We calculate the mean nearest-neighbour distance of CdS (zinc blende) with PBEsol in GPAW 26.7.0 at several values of the share of S replaced by Te until it equals 2.5144 Å within 0.0100 Å. Only the settings 0, 25, 50, 75 and 100 % are available for runs.

The first run, at 25 %, gives 2.5682 Å. Too high, and one run shows no direction, so a second run follows at 75 %: 2.6508 Å. Wrong direction, so the next run goes to the other side, at 0 %: 2.5188 Å. This matches 2.5144 Å within the tolerance. The search ends after three runs.

In order, the runs were as follows.

```
share replaced (%)  mean nearest-neighbour distance (Å)
25                                               2.5682
75                                               2.6508
0                                                2.5188
```